Among 10 lead-doped crystals, the search looks for a substitution energy of 4.1 eV, allowing 0.3 eV. Each candidate is calculated separately with r2SCAN+rVV10 in the unnamed plane-wave code. Earlier calculations give the change in volume per atom of each candidate:

\begin{tabular}{lrrr}
\hline
candidate & crystal structure & defect & change in volume (\%) \\
\hline
ZnGeAs2 & I-42d & Pb-doped, cell of 40 atoms & 1.688 \\
Al7Cu & P2/m & Pb-doped, cell of 32 atoms & 3.104 \\
ScGa2InO6 & P-3m1 & Pb-doped, cell of 30 atoms & 5.002 \\
Sb2TeSe2 & R3m & Pb-doped, cell of 35 atoms & 0.373 \\
SbI3 & R-3 & Pb-doped, −0.5\% biaxial strain in the (0001) plane, cell of 32 atoms & 0.048 \\
TaNO & C2/m & Pb-doped, cell of 48 atoms & 1.675 \\
AgInTe2 & I-42d & Pb-doped, cell of 32 atoms & 1.247 \\
Cd2Sn2Sb3P & C2 & Pb-doped, cell of 32 atoms & 0.731 \\
YScGaN3 & P3m1 & Pb-doped, cell of 24 atoms & 3.182 \\
TiSe2 & CdI2 type & Pb-doped, cell of 27 atoms & 3.682 \\
\hline
\end{tabular}

Earlier results for lead-doped crystals show that those with a larger change in volume per atom mostly have a higher substitution energy. This guides the choice of candidates.

1. Run 1: Pb-doped Sb2TeSe2, with a substitution energy of -0.5 eV.
2. Below target, so the next candidate is Pb-doped Al7Cu, with a larger change in volume per atom of 3.104 %. It gives 1.7 eV.
3. Too low. A crystal with a larger change in volume per atom is chosen, Pb-doped TiSe2 (3.682 %), and gives 4.3 eV.

The crystal meets the criterion, so no further candidate is needed. Total: three runs.